**Selecting a crystal by change in volume per atom among antimony-doped crystals**

Among 12 antimony-doped crystals, a crystal with a change in volume per atom of 4.57 %, within 0.20 %, is sought. Each change in volume per atom comes from a MACE-MPA-0 calculation in MACE 0.3.16, done one candidate after another. Each candidate's distance to the site's neighbours, known from earlier calculations, is given in the following table.

| candidate | crystal structure | defect | mean distance to neighbours (Å) |
|---|---|---|---|
| Ga2Ag2Te3S | C2 | Sb-doped, cell of 32 atoms | 2.71 |
| NiO | rock salt | Sb-doped, cell of 32 atoms | 2.24 |
| Si2N2O | Cmc2_1 | Sb-doped, cell of 30 atoms | 2.05 |
| Si3SnO8 | C2/m | Sb-doped, cell of 36 atoms | 1.99 |
| MgTiB2O6 | R-3 | Sb-doped, cell of 40 atoms | 2.04 |
| MgHg2Te2S | P3m1 | Sb-doped, cell of 24 atoms | 2.59 |
| TiSi2SnO8 | Immm | Sb-doped, cell of 36 atoms | 2.01 |
| SiSn | Cm | Sb-doped, cell of 32 atoms | 2.73 |
| Ti2SnC | P6_3/mmc | Sb-doped, cell of 32 atoms | 3.07 |
| Na2In3AgS6 | C2/m | Sb-doped, cell of 36 atoms | 2.92 |
| Si3Ge2Sn | P3m1 | Sb-doped, cell of 24 atoms | 2.63 |
| HfZn2SnO6 | R3 | Sb-doped, cell of 40 atoms | 2.05 |

The choice is guided by earlier results for antimony-doped crystals: those with a larger distance to the site's neighbours mostly have a smaller change in volume per atom.

1. For the first candidate, Sb-doped TiSi2SnO8, the result is 4.01 %.
2. Too low. Next comes Sb-doped Si3SnO8, whose distance to the site's neighbours is smaller at 1.99 Å, and it gives 4.56 %.

This is within the tolerance of the target, so this crystal is the one sought.